### Screening crystals of space group P-4m2 for a wanted effective hole mass

Which of 9 crystals of space group P-4m2 has an effective hole mass of 0.30 mₑ, within 0.03 mₑ? The effective hole mass is calculated with r2SCAN in GPAW, one candidate at a time. The geometries come from an earlier relaxation with PBEsol. The table lists the band gap of every candidate, as known from earlier calculations.

| candidate | band gap (eV) |
|---|---|
| ScAlGa2N4 | 2.8 |
| GaAlP2 | 1.9 |
| GaBP2 | 0.6 |
| NaLiHgTe2 | 0.8 |
| In2AsP | 0.6 |
| ZnBeS2 | 3.5 |
| Si5Sn3 | 0.3 |
| ZrSnC2 | 0.7 |
| ScInN2 | 1.6 |

Earlier results for crystals of space group P-4m2 show that those with a larger band gap mostly have a larger effective hole mass. This guides the choice.

1. ScAlGa2N4 comes first and yields 0.90 mₑ.
2. Too high. Next is NaLiHgTe2, whose band gap is smaller (0.8 eV). Result: 0.30 mₑ.

This crystal is therefore the answer, found after two runs.